The density of crystals of space group Amm2 and the search for a match

We look among 14 crystals of space group Amm2 for a density of 4.59 g/cm³, within 0.30 g/cm³. The density is computed for a single candidate at a time, using r2SCAN in VASP.

We already know the mean atomic mass of all candidates. Here it is.

| candidate | mean atomic mass (u) |
|---|---|
| Li4TeSeO8 | 25.88 |
| ZrHfTi2O8 | 41.12 |
| B8SbAsP6 | 29.31 |
| NbSn2BiO6 | 63.53 |
| CaTiO3 | 27.19 |
| NaLaZr2O6 | 44.03 |
| ZnHg3Te4 | 147.19 |
| ZrTi2NbSi8 | 42.05 |
| CdAu2GeSe4 | 111.86 |
| Ta3P2C | 102.80 |
| Ba2HfTiO6 | 59.70 |
| NaLiNb2Se6 | 68.96 |
| Ca2GeSn | 67.87 |
| TaReW | 183.67 |

Earlier results for crystals of space group Amm2 show a pattern. Those with a higher mean atomic mass mostly have a higher density. This guides the choice of the next candidate.

NbSn2BiO6 comes first. It gives 6.36 g/cm³. To bring the value down, we need a lower mean atomic mass. ZrTi2NbSi8 has 42.05 u and gives 4.66 g/cm³. This is the crystal the search was looking for.